Among 16 crystals that contain phosphorus, we look for one with a band gap within 0.1 eV of 0.5 eV. Calculations with LDA in ABINIT 10.8.3 are run for one candidate at a time. Before these calculations, the structures had been relaxed with PBEsol.

For all candidates, the mean atomic mass is known in advance:

| candidate | structure | mean atomic mass (u) |
|---|---|---|
| Al2AsP | P3m1 | 40 |
| GaInP2 | P-4m2 | 62 |
| Ga3InAs2P2 | Pm | 67 |
| In2BiP | R3m | 117 |
| In2AsP | P3m1 | 84 |
| VFeP | half-Heusler | 46 |
| Al2GaAsP2 | I-4m2 | 43 |
| BaMnPF | P4/nmm | 61 |
| Ga3InP4 | Pmm2 | 56 |
| Ga6PN5 | Cm | 43 |
| AlInP2 | R3m | 51 |
| BPO4 | P3_121 | 18 |
| NbP2 | C2/m | 52 |
| GaInP2 | P3m1 | 62 |
| K4ZnP2 | R-3m | 41 |
| MgSiP2 | I-42d | 29 |

The choice is guided by earlier results for crystals that contain phosphorus, in which a higher mean atomic mass mostly comes with a smaller band gap. The search starts with AlInP2, which gives 1.3 eV. Since the value is too high, we choose GaInP2 (P-4m2), whose mean atomic mass is higher, at 62 u. Its result is 0.8 eV. A straight line through the last two results puts the target at a mean atomic mass of about 69 u. Among the remaining candidates, Ga3InAs2P2 comes nearest, with 67 u, and gives 0.5 eV. This is the crystal we were looking for, so the search ends here.